### The maximum gap near the Fermi level across point defects in crystals that contain germanium and the search for a chosen value

Among 15 point defects in crystals that contain germanium, the search is for a crystal with a maximum gap near the Fermi level of 1.185 eV, within 0.100 eV, and the candidates are taken one by one and calculated with PBEsol using the unnamed code. The table below gives the distance to the site's neighbours of the candidates, taken from earlier calculations.

| candidate | crystal structure | defect | mean distance to neighbours (Å) |
|---|---|---|---|
| Al6Ge5 | R-3c | Si-doped, cell of 66 atoms | 2.567 |
| CdGeP2 | I-42d | N-doped, cell of 32 atoms | 2.132 |
| GeN2 | Pa-3 | Se-doped, cell of 24 atoms | 1.785 |
| GeSe | – | 25% Tl, sheet | 2.864 |
| Ge2SnC3 | Cc | B-doped, cell of 36 atoms | 2.084 |
| Ge2SnO6 | C2/c | Ga-doped, cell of 36 atoms | 1.998 |
| TiSi2Ge3N8 | Pm | S-doped, cell of 42 atoms | 2.215 |
| MgCoGeO4 | Imma | Na-doped, cell of 28 atoms | 2.180 |
| LiGeBO4 | I-4 | Mg-doped, −1.2% biaxial strain in the (001) plane, cell of 56 atoms | 1.977 |
| Sc2Ge2Te4Se | Cm | Zn-doped, cell of 36 atoms | 2.897 |
| ZnAg2GeTe4 | I-4 | Ga-doped, cell of 32 atoms | 2.626 |
| Si3Ge | P2/m | Al-doped, cell of 32 atoms | 2.432 |
| CaGe2O5 | Pbam | Se-doped, cell of 32 atoms | 2.306 |
| Ca2GeO4 | P2_1/c | N-doped, cell of 28 atoms | 1.822 |
| MgSc2GeO6 | P2_1/c | N-doped, cell of 40 atoms | 2.115 |

The choice of candidates is guided by earlier results for point defects in crystals that contain germanium, in which the maximum gap near the Fermi level is mostly smaller where the distance to the site's neighbours is larger.

Starting with Si-doped Al6Ge5, the calculation gives a maximum gap near the Fermi level of 0.362 eV.

With the value too low, the next choice is Se-doped CaGe2O5, which has a smaller distance to the site's neighbours of 2.306 Å and gives 1.159 eV.

This crystal is therefore the one that was sought, and the search ends here.